Among 12 crystals that contain tungsten, we seek a formation energy of -2.14 eV/atom, within 0.09 eV/atom. Each trial is one PBE calculation in SIESTA.

From earlier calculations, the candidates have the following values of mean nearest-neighbour distance.

| candidate | structure | mean nearest-neighbour distance (Å) |
|---|---|---|
| TaW2Mo | Ama2 | 2.64 |
| W2Mo | Fmmm | 2.75 |
| Zr2Ta2ReW | C2/m | 2.85 |
| NbW4C5 | I4/mmm | 2.18 |
| ZrW3N4 | Pm-3m | 2.21 |
| W3MoO12 | Amm2 | 1.83 |
| W3MoO12 | P4/mmm | 1.92 |
| Hf2TiWSi8 | C222 | 2.58 |
| TiWC | I-4m2 | 2.06 |
| Ir2RuWO8 | Pmmm | 1.98 |
| AlW3 | Pm-3n | 2.58 |
| IrW | CsCl type | 2.73 |

For crystals that contain tungsten, earlier results show that those with a larger mean nearest-neighbour distance mostly have a higher formation energy, so the choice follows mean nearest-neighbour distance. The search begins with NbW4C5, giving 0.04 eV/atom. Too high, so the next pick has a smaller mean nearest-neighbour distance: W3MoO12 (Amm2), 1.83 Å, giving -2.12 eV/atom. The search ends here: this crystal is the one sought, after two runs.